# ZnS (zinc blende): share of S replaced by O required for a specified density

Target: a density of 5.0 g/cm³ for ZnS (zinc blende), within 0.1 g/cm³. Setting varied: share of S replaced by O. Each run is calculated with LDA in CP2K 2026.2. The set of permitted settings is limited to 0, 25, 50, 75 and 100 %.

A first calculation at 25 % gives 4.7 g/cm³.

Too low, but a single run cannot show which way to move. The second run, at 0 %, yields 4.3 g/cm³.

The last two runs define a straight line that meets the target at about 44 %. The nearest possible setting, 50 %, yields 5.0 g/cm³.

With this result inside the tolerance, the workflow finishes after three runs.